For SbAsTe2S (R3m), we vary the pressure until the change in volume per atom matches −7.00 % within 0.20 %. All runs use PBE+D3(BJ) in VASP 6.6.1. The available settings are limited to 1, 2, 3 and 4 GPa.

The first run, at 1 GPa, gives −2.26 %. Because the first run already sits at the end of the available range and its result is too high, the search continues on the one remaining side with 2 GPa, which yields −4.10 %. A linear estimate from the last two runs places the target near 3.6 GPa. We run the closest available setting, 4 GPa, and obtain −7.14 %. This value is within the tolerance, which ends the search.